Using PBE in SIESTA, I looked for the pressure at which the lattice parameter b of Na2HgGeO4 (Pmm2) equals 4.413 Å to within 0.003 Å. Only the following settings could be computed: 0, 1.5, 3 and 4.5 GPa.

The first calculation, at 0 GPa, comes out at 4.440 Å.

So far the value was too high. It is well established that pressure usually shortens the lattice parameters, so the next setting to try was 1.5 GPa, and it gave 4.414 Å. Since this is within the tolerance, there was no need for another run.